Finding the biaxial strain in the (001) plane that gives Al3Ga2As5 (I-4m2) a target mean nearest-neighbour distance

This search looks for the biaxial strain in the (001) plane that brings the mean nearest-neighbour distance of Al3Ga2As5 (I-4m2) to 2.4230 Å within 0.0010 Å, using tblite 0.8.0 with GFN1-xTB. Only the following settings are available for runs: -1.6, -0.8, 0, +0.8 and +1.6 %.

At 0 %, the first calculation comes out at 2.4347 Å. The current result is too high. It is known that stretching a crystal usually moves its atoms apart, so the search continues with -0.8 %. This gives 2.4293 Å. The last two results, joined by a straight line, point to about -1.73 %. Running at the nearest available setting, -1.6 %, gives 2.4237 Å. Since the value is within the tolerance, the workflow stops at this point.

For reference, here are all of the runs from this section in the order they were made.

```
strain (%)  mean nearest-neighbour distance (Å)
0                                        2.4347
-0.8                                     2.4293
-1.6                                     2.4237
```